Among 10 elemental crystals, I looked for one with a shear modulus of 51 GPa, within 3 GPa. I calculated the shear modulus with MACE-MPA-0 in MACE, one candidate at a time. Each candidate's mean nearest-neighbour distance is known from earlier calculations and is given in the following table.

| candidate | structure | mean nearest-neighbour distance (Å) |
|---|---|---|
| Ge | diamond | 2.48 |
| Mg | bcc | 3.09 |
| V | bcc | 2.58 |
| Sr | fcc | 4.26 |
| Ge | P4_32_12 | 2.52 |
| Fe | hcp | 2.41 |
| Mg | fcc | 3.19 |
| Ni | fcc | 2.49 |
| Si | diamond | 2.37 |
| Li | bcc | 2.97 |

Earlier results show that, among elemental crystals, a larger mean nearest-neighbour distance mostly goes with a lower shear modulus. This guided which candidate I tried next.

1. I started with Li, whose shear modulus came out as 9 GPa.
2. Since the result was too low, the next candidate needed a smaller mean nearest-neighbour distance. I chose Si, with 2.37 Å, and got 49 GPa.

That matches the target of 51 GPa within the tolerance, which makes this crystal the one sought. The search took two runs.